Selecting from crystals that contain oxygen by band gap

Our task is to find, among 9 crystals that contain oxygen, a crystal with a band gap of 2.14 eV, within 0.20 eV. Each candidate is calculated in turn with PBEsol+D3(BJ), using Quantum ESPRESSO 7.5. We already know the mean atomic mass of all the candidates, and it is given in the following table.

| candidate | structure | mean atomic mass (u) |
|---|---|---|
| SiO2 | Ama2 | 20.0 |
| CaCuO2 | P4/mmm | 33.9 |
| Na3ClO | Pm-3m | 24.1 |
| InCuO2 | R-3m | 52.6 |
| Mg4SiGeO8 | P3m1 | 23.3 |
| SrO | rock salt | 51.8 |
| MgO | rock salt | 20.2 |
| ZnO | rock salt | 40.7 |
| CuO | P3_221 | 39.8 |

For crystals that contain oxygen, earlier results suggest that the mean atomic mass and the band gap tend to move in opposite directions: a higher mean atomic mass mostly comes with a smaller band gap. This helps us choose among the candidates. We start with Mg4SiGeO8, whose band gap comes out as 4.06 eV. As the last result is too high, we pick CaCuO2, whose mean atomic mass of 33.9 u is higher, and find 0.00 eV. To raise the result, a candidate with a lower mean atomic mass is selected: Na3ClO (24.1 u), giving 2.23 eV. This crystal thus meets the target of 2.14 eV within the tolerance, and the search is complete after three runs.